Of 13 crystals that contain vanadium, the aim was to identify one with a formation energy of -0.863 eV/atom, to within 0.030 eV/atom. The formation energy was obtained with MACE-MPA-0 in MACE, candidate by candidate. Before the search, the mean nearest-neighbour distance of every candidate was available from earlier work, and these values were tabulated as follows.

\begin{tabular}{lrr}
\hline
candidate & structure & mean nearest-neighbour distance (Å) \\
\hline
V5Mn5Si6 & P31m & 2.3945 \\
VMnAsP & P3m1 & 2.3606 \\
VBeAg2Se4 & I-4 & 2.3823 \\
TaVSi2 & P-6m2 & 2.4843 \\
TaVGe2 & R-3m & 2.5238 \\
V3GeS8 & Immm & 2.3087 \\
V4MoN5 & R-3m & 2.0463 \\
Ta2VC3 & Immm & 2.1637 \\
TiVGe2 & P4/mmm & 2.5267 \\
VCrAs2 & Pmc2\_1 & 2.4291 \\
V2Ni6Si3Ge & P3m1 & 2.3985 \\
V6NiCu & Pm-3 & 2.3896 \\
VSn2 & P6\_422 & 2.8962 \\
\hline
\end{tabular}

Earlier results for crystals that contain vanadium showed that those with a larger mean nearest-neighbour distance mostly had a higher formation energy, and this guided the choice of candidates.

The calculation for VBeAg2Se4, the first candidate, gave -0.410 eV/atom.

This was too high, so a crystal with a smaller mean nearest-neighbour distance was tried next: Ta2VC3, with a mean nearest-neighbour distance of 2.1637 Å. It gave -0.569 eV/atom.

As the result lay above the target, V4MoN5 was taken next for its smaller mean nearest-neighbour distance of 2.0463 Å, and it gave -0.866 eV/atom.

This crystal therefore matched the target of -0.863 eV/atom, and the search was complete after three runs.